The share of Sb replaced by Bi needed for a given density of LaSb (rock salt)

The aim is to find the share of Sb replaced by Bi that brings the density of LaSb (rock salt) to 7.80 g/cm³, to within 0.09 g/cm³. Each run is a calculation with PBEsol in Quantum ESPRESSO. Calculations are available only at 0, 25, 50, 75 and 100 %.

The search begins at 50 %, which gives 7.36 g/cm³.

This is below the target. One run does not show which way to go, so a second run is made at 0 %. It gives 6.46 g/cm³.

A straight line through the last two runs reaches the target at about 74 %. The nearest available setting is 75 %, which gives 7.80 g/cm³.

The result is within the tolerance, and with that the search is complete after three runs.